**B6O (R-3m): band gap against strain along [0001] under uniaxial stress**

Calculations with LDA in CP2K are used to find a suitable strain along [0001] under uniaxial stress for B6O (R-3m). The target is a band gap of 2.047 eV. The tolerance is 0.005 eV. The calculations start from structures that had already been relaxed with r2SCAN. Only the settings -4.5, -3, -1.5 and 0 % are available for runs.

The search starts at 0 %. The result is 1.949 eV.

With -1.5 %, the second run gives 1.990 eV. It is chosen because the first run, made at the end of the range, gave a value that is too low. Only one side of the range was left to search.

The last two results define a straight line. This line meets the target at about -3.6 %. The next run uses the nearest setting, -3 %, and gives 2.023 eV.

A straight line through the last two runs reaches the target at about -4.1 %. The nearest available setting is -4.5 %. The run at -4.5 % gives 2.047 eV.

This meets the tolerance. The workflow ends the search.